This part looks for the pressure that gives Ru (hcp) a Debye temperature of 551.7 K, within 0.6 K. All runs use PET-OMAD-S in UPET. We can only run the calculation at 0, 1.5, 3 and 4.5 GPa.

The first run, at 0 GPa, gives 544.1 K. A first run at the outermost setting gave a value that was too low. The only way to go from there is toward the other end, so we tried 1.5 GPa next and got 548.0 K. A linear estimate based on the last two runs gives about 2.9 GPa. The closest available choice is 3 GPa, which yields 551.9 K. This is close enough to the target of 551.7 K, and the search ends after three runs.